This section seeks the strain along [001] under uniaxial stress at which ZrTi2SnO8 (I-4) attains a density of 5.77 g/cm³, to within 0.01 g/cm³, using PET-OMAD-S+D3(BJ) as implemented in UPET. Calculations are available only at -2.4, -1.2, 0, +1.2 and +2.4 %, so the answer can be given only in terms of these settings.

A first calculation at +2.4 % gives a value of 5.68 g/cm³.

The value obtained so far is too low, and since stretching a crystal usually lowers its density, the next run was placed at 0 %, which gave 5.77 g/cm³.

No further calculation is required, as this result already lies within the tolerance.